The question was which share of In replaced by Cd brings the lattice parameter a of In2AsP (P-4m2) to 4.2830 Å, give or take 0.0005 Å. I answered it with SevenNet-0 runs in SevenNet. The calculations can only be done at 0, 6.25, 12.5 and 25 %, so those are the values to pick from.

I started at 25 %. That gave 4.2901 Å. The value from the first run was too high, and that run already used an extreme setting. So the search can only go one way. 6.25 % comes next and gives 4.2818 Å. The target lies between the results at 6.25 % and 25 %. So I tried 12.5 %, which lies between them. It gave 4.2831 Å. This lies within the tolerance of the target. The search took three runs.

All runs are in the table below, first to last.

```
share replaced (%)   a (Å)
25                  4.2901
6.25                4.2818
12.5                4.2831
```